The aim was to find the biaxial strain in the (0001) plane at which the minimum direct gap of Hf3SnO8 (P3m1) reached 3.85 eV, within 0.01 eV. Calculations with LDA in VASP 6.6.1 were used. Runs were possible only at 0, +0.5, +1 and +1.5 %.

At +1 %, the first run gave 3.82 eV. The value was below the target. With a single run the direction was unknown, so a second run followed at 0 %, giving 3.87 eV. A linear estimate from the last two runs put the target near +0.40 %. The run at +0.5 %, the closest setting available, gave 3.85 eV. The result fell inside the tolerance, so no further runs were made. The search took three runs.

All runs described above are listed below in the order in which they were made.

| strain (%) | minimum direct gap (eV) |
|---|---|
| 1 | 3.82 |
| 0 | 3.87 |
| 0.5 | 3.85 |